# Using the strain along [001] under uniaxial stress to bring the mean nearest-neighbour distance of Zr2TiPdSi4 (Pm) to a wanted value

The task in this exercise is to find the strain along [001] under uniaxial stress that brings the mean nearest-neighbour distance of Zr2TiPdSi4 (Pm) to 2.5701 Å, to within 0.0006 Å, using r2SCAN as implemented in VASP. Calculations are available only at the following settings: 0, +1.5, +3 and +4.5 %.

At +3 %, the first result is 2.5634 Å. One run cannot show whether to increase or decrease the setting, and the value is too low. At 0 % we obtain 2.5697 Å. We have reached the target of 2.5701 Å within the tolerance, so we stop.